The task is to find, among 10 crystals that contain nickel, a crystal whose density is 9.14 g/cm³ within 0.20 g/cm³. I run PET-OMat-S in UPET 0.3.1 for one candidate after another. The following table gives the known mean atomic mass of every candidate.

| candidate | mean atomic mass (u) |
|---|---|
| NiO (NiAs type) | 37.3 |
| MnCoNi5Pd (Pmm2) | 64.2 |
| Hf2Ni8AsP3 (Amm2) | 71.0 |
| Ca2CdNiO6 (P4/mmm) | 34.7 |
| TaAlNiRu (P4mm) | 91.9 |
| NiMoSiGe (P2_1/m) | 63.8 |
| Al4CoNi2 (R-3m) | 40.6 |
| In2NiAu4Sn (Pmm2) | 149.4 |
| MnCo2Ni (Pmm2) | 57.9 |
| CoNi2Cu (P4mm) | 60.0 |

Earlier results for crystals that contain nickel show that those with a higher mean atomic mass mostly have a higher density. I use this to choose the next candidate.

I begin the search with Al4CoNi2 and obtain 5.14 g/cm³. This is too low, so I take a crystal with a higher mean atomic mass next: TaAlNiRu, whose mean atomic mass is 91.9 u. It gives 10.73 g/cm³. A straight line through the last two results puts the target at a mean atomic mass of about 77.3 u. Of the candidates left, Hf2Ni8AsP3 comes nearest (71.0 u), and it gives 9.49 g/cm³. I draw a straight line through the last two points and read off a mean atomic mass of about 65.1 u. Among those left, MnCoNi5Pd (64.2 u) is nearest, and I get 9.18 g/cm³. So this crystal is the one I wanted, and I stop here.